The strain along [100] under uniaxial stress at which the density of Ba2HfTiO6 (P4/mmm) comes to 7.107 g/cm³, within 0.004 g/cm³, is sought. Calculations were performed with PBE in GPAW 26.7.0. No settings other than -2.25, -1.5, -0.75 and 0 % were considered in the calculations.

A first run is made at -0.75 %. It gives 7.077 g/cm³. The next run used -1.5 %, which gave 7.106 g/cm³. This setting was chosen on the side indicated by physics, since stretching a crystal usually lowers its density and the preceding value was too low. The target 7.107 g/cm³ is thereby reached within the tolerance, and no further runs were made.